The question was which of 15 crystals that contain indium would give a mean nearest-neighbour distance of 1.879 Å, with a tolerance of 0.030 Å. Candidates were calculated one after the other with PBEsol in the unnamed plane-wave code. The known mean atomic mass of each candidate is given below.

```
candidate,structure,mean atomic mass (u)
AlGaInAs3,Cm,73
InCu7O4,C2/m,52
AlIn5Sb6,P3m1,111
AlIn2As3,P3m1,80
InAgTeSe,Pmm2,107
InAgSe2,P-4m2,95
InSb,CsCl type,118
AlIn5Sb4As2,Cm,103
AlGa3In2SbAs5,Cm,80
Ga4In4Bi4SbAs3,R3m,120
Cr4InAuS8,F-43m,55
ZrInAgTe3,P2_1/m,116
InBi,R-3m,162
GaInAs2,P3m1,84
Al5In2Sb6As,Cm,84
```

The choice of the next candidate followed earlier results for crystals that contain indium, in which a higher mean atomic mass was mostly accompanied by a larger mean nearest-neighbour distance.

The calculation for the first candidate, AlGaInAs3, gave 2.478 Å. Since the value was too high, the next candidate had a lower mean atomic mass. This was InCu7O4, with a mean atomic mass of 52 u, and it gave 1.877 Å. This was the crystal we had been looking for, and the search ended there.